## Search over strain along [1-100] under uniaxial stress for a target volume per atom of Mg3Zn2O5 (R-3m)

At which strain along [1-100] under uniaxial stress does the volume per atom of Mg3Zn2O5 (R-3m) reach 9.819 Å³, within 0.007 Å³? SevenNet-l3i5 calculations in SevenNet answer this. The entries for this crystal cover -3, -2, -1 and 0 % and no other settings.

The search begins at -3 % with a result of 9.728 Å³.
The value so far is too low. Since stretching a crystal usually gives it more volume, the next run uses -2 %, which gives 9.773 Å³.
A straight line through the last two runs reaches the target at about -1.0 %. The nearest available setting, -1 %, gives 9.819 Å³.
This value is close enough to 9.819 Å³, so no further runs are needed. Total: three runs.